This search looks for the biaxial strain in the (010) plane that brings the density of ZrHfN2 (C2/m) to 10.346 g/cm³ within 0.020 g/cm³. All runs use PBEsol in VASP. For now, the runs are limited to the settings 0, +0.8, +1.6 and +2.4 %.

A first run at 0 % comes out at 10.687 g/cm³.
The value so far is too high. Because stretching a crystal usually lowers its density, the next run uses +0.8 %, which gives 10.574 g/cm³.
Following a linear estimate from the last two results, the target lies near +2.41 %, so the next run is at +2.4 %. It gives 10.351 g/cm³.
The search is complete after three runs, since the value meets the tolerance.